In search of the right biaxial strain in the (0001) plane: the mean nearest-neighbour distance of ZnS (P6_3mc)

Using PBE in VASP, I looked for the biaxial strain in the (0001) plane at which the mean nearest-neighbour distance of ZnS (P6_3mc) equals 2.364 Å to within 0.001 Å. Only the following settings could be computed: -1.5, 0, +1.5 and +3 %.

I started at 0 % and got 2.358 Å. So far the value was too low. It is well established that stretching a crystal usually moves its atoms apart, so the next setting to try was +3 %, and it gave 2.366 Å.

The target lies between the results at 0 % and +3 %, so I tried +1.5 %, which lies between them. It gives 2.364 Å. That is close enough to the target of 2.364 Å, so the search ends after three runs.